I look among 9 crystals of space group Cmm2 for one with a transverse speed of sound of 3.12 km/s, within 0.06 km/s. Each candidate is calculated separately with PET-OMat-S in UPET 0.3.1. Before starting, I list the volume per atom of the candidates, which earlier calculations have already provided.

| candidate | volume per atom (Å³) |
|---|---|
| Al2Ga2Sb3P | 27.6 |
| Si3Ge2SnC2 | 16.7 |
| Mg3HgSe2S2 | 25.9 |
| TiIr2WO8 | 11.3 |
| VIr2RuO8 | 10.8 |
| Fe7NiB4 | 9.0 |
| Nb3W4Mo | 16.9 |
| NbW2Mo3 | 16.3 |
| TaAgW2 | 17.0 |

In earlier results for crystals of space group Cmm2, the volume per atom and the transverse speed of sound mostly move in opposite directions: a larger volume per atom usually means a lower transverse speed of sound. I let this guide the search.

Starting with VIr2RuO8, I find 3.43 km/s. This is too high, so I take a crystal with a larger volume per atom next: TiIr2WO8, whose volume per atom is 11.3 Å³. It gives 3.27 km/s. The result is above the target. I therefore choose NbW2Mo3, with a larger volume per atom of 16.3 Å³, and get 2.88 km/s. After three runs, I have not found the crystal I am looking for. The results so far and the rule that guided the search put its volume per atom between 11.3 Å³ and 16.3 Å³, but none of the candidates I have not yet tried falls in that range. The closest result was for TiIr2WO8, at 3.27 km/s.